Dependence of the mean nearest-neighbour distance of LiGaSe2 (R3m) on thickness of a film with (11-20) faces

This section locates, by PBE calculations in GPAW 26.7.0, the thickness of a film with (11-20) faces for which the mean nearest-neighbour distance of LiGaSe2 (R3m) equals 2.368 Å within 0.001 Å. Calculations are available only at 4.1, 8.1, 12.2 and 16.2 Å.

The first run, at 12.2 Å, gives 2.393 Å. With the value too high and only one point available, the direction is unclear. A second run at 16.2 Å gives 2.396 Å. The change went the wrong way. Reversing to 8.1 Å gives 2.388 Å. We continue in the same direction to 4.1 Å, since the previous step did not go far enough. This gives 2.368 Å. The result meets the target of 2.368 Å within the tolerance, ending the search after four runs.